Which of 13 crystals that contain molybdenum has a mean nearest-neighbour distance of 1.61 Å, within 0.03 Å? To find out, we calculate the mean nearest-neighbour distance with optB86b-vdW in VASP, one candidate at a time. For each candidate we already know the mean atomic mass, as the following table shows.

| candidate | structure | mean atomic mass (u) |
|---|---|---|
| Ti3Mo3C2N4 | P3m1 | 42.63 |
| CoRuMo2 | P4/mmm | 87.98 |
| TaWMo2 | P2/m | 139.17 |
| RuMo | R-3m | 98.51 |
| W5Mo3 | P4/mmm | 150.88 |
| MoN2 | P6_3/mmc | 41.32 |
| Hf3Mo3C2N4 | P3m1 | 75.28 |
| MnMo | CsCl type | 75.44 |
| Nb5Mo3 | P4/mmm | 94.05 |
| TiCo6Mo | P-6m2 | 62.18 |
| Zr3Mo3C2N4 | P3m1 | 53.46 |
| WMo3Te8 | P-6m2 | 124.37 |
| TaMo | CsCl type | 138.45 |

Earlier results for crystals that contain molybdenum show that those with a higher mean atomic mass mostly have a larger mean nearest-neighbour distance. We used this to guide our choice of candidates.

1. We start with RuMo. Its mean nearest-neighbour distance is 2.74 Å.
2. The result is above the target. Following the rule of thumb, we turn to a lower mean atomic mass and try Ti3Mo3C2N4 (42.63 u), which gives 2.15 Å.
3. Since we are above the target, we look for a lower mean atomic mass. For MoN2 it is 41.32 u, and the result is 1.62 Å.

This is the crystal we were looking for, so the search ends here after three runs.